**Tuning the band gap of BN (P6_3/mmc) by strain along [11-20] under uniaxial stress**

The question is at which strain along [11-20] under uniaxial stress the band gap of BN (P6_3/mmc) equals 3.418 eV, to within 0.004 eV. It is answered by LDA calculations carried out in GPAW 26.7.0. Runs are available only at the following settings: -1.6, -0.8, 0, +0.8 and +1.6 %.

Starting at 0 %, the result is 3.391 eV. The value is too low, and the direction of change is not yet known. A second run at +0.8 % gives 3.363 eV. Assuming a linear dependence between the last two runs gives -0.77 %. The closest setting available, -0.8 %, yields 3.406 eV. The last two results, joined by a straight line, put the target near -1.25 %. The run is made at -1.6 %, the closest available setting, and gives 3.420 eV. The search is terminated: the tolerance is satisfied after four runs.

All runs described above are listed below in order of execution.

| strain (%) | band gap (eV) |
|---|---|
| 0 | 3.391 |
| 0.8 | 3.363 |
| -0.8 | 3.406 |
| -1.6 | 3.420 |